**Finding the strain along [001] under uniaxial stress that gives W3MoSi5Ge3 (Cm) a chosen volume per atom**

The goal is the strain along [001] under uniaxial stress at which W3MoSi5Ge3 (Cm) has a volume per atom of 14.252 Å³, to within 0.020 Å³. Each run uses PBE in GPAW. Runs are possible only at -1.6, -0.8, 0, +0.8 and +1.6 %.

Start at +1.6 %. This gives 14.488 Å³. So far the result is too high. We know that stretching a crystal usually gives it more volume. That points to 0 %, which gives 14.321 Å³. The linear estimate from the last two runs is about −0.66 %. We take −0.8 %, the nearest available, and obtain 14.240 Å³. That is within the tolerance, so no further run is needed. Total: three runs.